### Finding the strain along [010] under uniaxial stress that gives Ti3MoCN (Imm2) the wanted density

This entry tracks the search for the strain along [010] under uniaxial stress that brings the density of Ti3MoCN (Imm2) to 5.82 g/cm³, within 0.01 g/cm³, using CHGNet 0.3.0 calculations in the chgnet package. The available runs cover -3, -1.5, 0, +1.5 and +3 %, and nothing in between or beyond.

The search begins at 0 %, with a result of 5.79 g/cm³. So far the result is too low. We know that stretching a crystal usually lowers its density, so the search moves to −3 %. That run gives 5.86 g/cm³.

A straight line through the last two runs reaches the target at about −1.3 %. The nearest available setting is −1.5 %, which gives 5.82 g/cm³. This is close enough to the target of 5.82 g/cm³, and the search ends after three runs.